Which of 13 crystals of space group C2 that contain phosphorus has a mean nearest-neighbour distance of 2.5356 Å within 0.0200 Å? To answer this, candidates were calculated one after another using r2SCAN as implemented in VASP.

For all candidates, the mean atomic mass is available beforehand, as listed below.

```
candidate     mean atomic mass (u)
In5As2P3                      81.7
AlIn3As2P2                    72.9
Ga5As2P3                      59.1
Cd2Ge2Bi2AsP                 111.7
Ga2In3P5                      63.9
B5As2P3                       29.7
In7As2P5                      79.2
CdHgAs2P2                     87.5
Ta2AsPO10                     44.8
KInP2S7                       40.0
Al5As2P3                      37.8
Zn2Sn2Sb3P                    95.6
Sc2In2P3F3                    46.9
```

For crystals of space group C2 that contain phosphorus, earlier calculations indicate that the mean nearest-neighbour distance is mostly larger where the mean atomic mass is higher. This relation informed the order in which candidates were examined.

Starting with Ga2In3P5, the calculated mean nearest-neighbour distance is 2.4217 Å.

The result is under the target, so we moved to AlIn3As2P2, a crystal with a higher mean atomic mass (72.9 u). Its value is 2.4686 Å.

Joining the last two points by a straight line suggests a mean atomic mass of roughly 85.8 u. We therefore calculated CdHgAs2P2 (87.5 u), the closest of those left, obtaining 2.4199 Å.

The calculation for CdHgAs2P2 runs counter to the rule of thumb, indicating that factors other than the mean atomic mass also play a role. As the result falls short of the target, we turned to Zn2Sn2Sb3P, whose mean atomic mass is higher (95.6 u). The calculated value is 2.5252 Å.

This crystal meets the requirement, and no further candidates were examined.